This search covers 12 crystals that contain aluminium. It looks for a maximum zone-centre phonon frequency without LO shift of 760.88 cm⁻¹, within 20.00 cm⁻¹. Each run is a PBEsol calculation in VASP for a single candidate.

The mean nearest-neighbour distance of each candidate is known from earlier calculations. The values are listed below.

| candidate | structure | mean nearest-neighbour distance (Å) |
|---|---|---|
| BaAl2 | P4/nmm | 2.981 |
| AlGaAg2Se4 | I-4 | 2.458 |
| Al2Ru | Fddd | 2.567 |
| TiAlCuPt | P4mm | 2.582 |
| TiAlCoPt | P4mm | 2.571 |
| MnAlPd2 | Heusler | 2.638 |
| Ti3AlB | Pm-3m | 2.291 |
| Al2InP3 | P3m1 | 2.390 |
| AlCuO2 | R3m | 1.824 |
| Nb3AlRu2 | P4/mmm | 2.729 |
| ScAlSb2 | P4/mmm | 2.858 |
| ScAl2InN4 | P4mm | 2.015 |

Among crystals that contain aluminium, a larger mean nearest-neighbour distance mostly goes with a lower maximum zone-centre phonon frequency without LO shift. Earlier results show this. The search uses it as a guide.

The first candidate is Al2Ru. Its maximum zone-centre phonon frequency without LO shift comes out as 470.19 cm⁻¹. The value lies below the target. So the next candidate should have a smaller mean nearest-neighbour distance. ScAl2InN4 is chosen, at 2.015 Å. Its result is 759.41 cm⁻¹. The condition is fulfilled by this crystal. No further candidates are examined.